The goal here is to find the pressure at which NaYF4 (R-3m) has a density of 4.0 g/cm³, within 0.1 g/cm³. We answer this with LDA, using VASP. You may choose only among 0, 2.5, 5 and 7.5 GPa, since no other settings can be run.

At 5 GPa, the first run gives a value of 4.3 g/cm³. We know that pressure raises the density. With the current value too high, this points to 2.5 GPa as the next setting, which gives 4.2 g/cm³. The direction is right and the step too small. The next run, at 0 GPa, gives 4.0 g/cm³. This is within the tolerance, so the search ends after three runs.